**Locating a crystal with a chosen band gap among crystals that contain gallium**

The question here is which of 9 crystals that contain gallium has a band gap of 0.790 eV to within 0.040 eV. We calculate the band gap candidate by candidate with LDA, using CP2K.

The table below gives the mean atomic mass of each candidate, which is known beforehand.

| candidate | mean atomic mass (u) |
|---|---|
| Ga3In2As5 (Imm2) | 81 |
| GaAgO2 (R-3m) | 52 |
| AlGaAg2O4 (P-3m1) | 47 |
| GaIn3P4 (Amm2) | 67 |
| Ga2In2Sb3P (Cmm2) | 96 |
| CaGa5 (P-6m2) | 65 |
| YAlGa3In3N8 (Pm) | 49 |
| GaBAsN (P3m1) | 42 |
| Al2GaP3 (P3m1) | 36 |

Among crystals that contain gallium, a higher mean atomic mass has mostly gone together with a smaller band gap in earlier results. This trend guides which candidate we try next. The search starts with AlGaAg2O4, which gives 1.108 eV. The result exceeds the target, which points to a higher mean atomic mass. We therefore take CaGa5 (65 u) and obtain 0.000 eV. Drawing a straight line through the last two points, we expect the target at a mean atomic mass of roughly 52 u. GaAgO2, at 52 u, is the nearest of those remaining and gives 0.650 eV. The last two results, joined by a straight line, suggest a mean atomic mass of about 49 u. Among the remaining crystals, YAlGa3In3N8 with 49 u is closest. Its result is 0.796 eV. That result lies within the tolerance, which makes this crystal the one sought. The search took four runs in total.